The question is at which pressure the lattice parameter a of TiCl2 (CdI2 type) reaches 3.2124 Å, within 0.0010 Å. I answer it with PBE+D3(BJ) calculations in VASP. Keep in mind that the setup allows 0, 0.5, 1 and 1.5 GPa and nothing else.

My first run is at 0.5 GPa. It gives 3.2290 Å. The value so far is too high. Since pressure usually shortens the lattice parameters, I move to 1 GPa, which gives 3.2197 Å. A straight line through the last two runs reaches the target at about 1.39 GPa. The nearest setting available is 1.5 GPa, and it gives 3.2118 Å. That is within the tolerance, and the search stops here.